We ask at which biaxial strain in the (001) plane the static permittivity of TiO2 (I4_1/amd) reaches 41.06, within 0.80, and answer this with calculations using PBEsol in VASP. Only the settings -3, -2, -1 and 0 % enter the calculations, so the answer must come from among them.

A first run at 0 % returns 48.56.
With the first run at the edge of the range and its value too high, every remaining candidate lies on one side. The search turns to -2 % and obtains 36.17.
The two most recent runs define a straight line that meets the target at about -1.2 %. The run at -1 %, the nearest available setting, gives 41.31.
This is within the tolerance of the target value, so the search ends.

For reference, the table below gives the full sequence of runs described so far.

| strain (%) | static relative permittivity |
|---|---|
| 0 | 48.56 |
| -2 | 36.17 |
| -1 | 41.31 |